A target density for Sb2Te2Se (R-3m): search over the biaxial strain in the (0001) plane

The task is set for Sb2Te2Se (R-3m). At which biaxial strain in the (0001) plane does its density come to 6.24 g/cm³, within 0.01 g/cm³? Calculations with PBE+D3(BJ) in SIESTA 5.4.2 are used to answer this. Only the settings 0, +1, +2 and +3 % are available for runs.

A first run at 0 % gives 6.40 g/cm³.
+1 % is chosen next. The reason is that the current value is too high and stretching a crystal usually lowers its density. The run at +1 % gives 6.35 g/cm³.
By a linear estimate, about +3.2 % is needed. This is rounded to +3 %. There, 6.25 g/cm³ is obtained.
With this, the tolerance is met after three runs. No further runs are made.